Search over biaxial strain in the (11-20) plane for a chosen in-plane stress of MoSe2 (P6_3/mmc)

For MoSe2 (P6_3/mmc) I look for the biaxial strain in the (11-20) plane that brings the in-plane stress to 3.3 GPa, give or take 0.4 GPa, using r2SCAN+D3(BJ) in the unnamed plane-wave code. The settings available to me are -3, -1.5, +1.5 and +3 %, and no others.

Starting point: −3 %, giving −4.3 GPa.

The last result is too low, and more stretching needs more tensile stress. I therefore chose −1.5 % as the next setting. Result: −2.0 GPa.

A straight line through the last two runs reaches the target at about +2.0 %. The nearest available setting is +1.5 %, which gives 1.7 GPa.

Drawing a straight line through the last two results, I expect the target near +2.8 %. I run the closest setting, +3 %, and get 3.1 GPa.

Close enough to 3.3 GPa. I stop the search after four runs.

The table below gives every run in the order it was made.

| strain (%) | in-plane stress (GPa) |
|---|---|
| −3 | −4.3 |
| −1.5 | −2.0 |
| 1.5 | 1.7 |
| 3 | 3.1 |